Finding the biaxial strain in the (0001) plane that gives MoSe2 (P6_3/mmc) a target mean nearest-neighbour distance

The goal is the biaxial strain in the (0001) plane that brings the mean nearest-neighbour distance of MoSe2 (P6_3/mmc) to 2.5387 Å, within 0.0020 Å. We calculate with PBE+D3(BJ) in GPAW. For this question, the data set offers runs at 0, +1.2, +2.4 and +3.6 % and nowhere else.

We start at +2.4 % and obtain 2.5422 Å. The current value is too high, and stretching a crystal usually moves its atoms apart. The search therefore continues with 0 %, where it finds 2.5257 Å. The runs at 0 % and +2.4 % enclose the target. A run at +1.2 %, between the two, yields 2.5336 Å. The search ends without a match. The target of 2.5387 Å lies between the results for the neighbouring settings +1.2 % and +2.4 %, yet both miss the tolerance. Of the two, +2.4 % comes closest with 2.5422 Å. Linear interpolation puts the target at roughly +1.9 %.